Reaching a chosen band gap in KLaSn2O6 (P4/mmm) by adjusting the strain along [100] under uniaxial stress

Using VASP 6.6.1 at the r2SCAN level, we search for the strain along [100] under uniaxial stress that brings the band gap of KLaSn2O6 (P4/mmm) to 2.42 eV within 0.02 eV. We considered exclusively the values -2.4, -1.2, 0, +1.2 and +2.4 %.

We start at −1.2 % and obtain 2.34 eV. Below target after one run, the search continues at +1.2 %, with a result of 2.16 eV. From a straight line through the two latest results, the target lies near −2.3 %. We use −2.4 %, the closest setting, and obtain 2.41 eV. Since this matches the target of 2.42 eV within the tolerance, no further runs are needed.